## Tuning the transverse strain of SiO2 (P6_3/mmc) through the strain along [11-20] under uniaxial stress

The task is to find the strain along [11-20] under uniaxial stress at which SiO2 (P6_3/mmc) has a transverse strain of -0.5 %, within 0.1 %. Calculations with PBEsol, run in GPAW, provide the answer. The available runs cover -2.4, -1.2, +1.2 and +2.4 % and nothing in between.

A first run at -2.4 % returns 0.8 %.

So far the result is too high, and a crystal that is stretched in one direction usually shrinks across it. That points the search toward +1.2 %, where the value becomes -0.4 %. With the target reached within the tolerance, no further runs are needed. In total the search took two runs.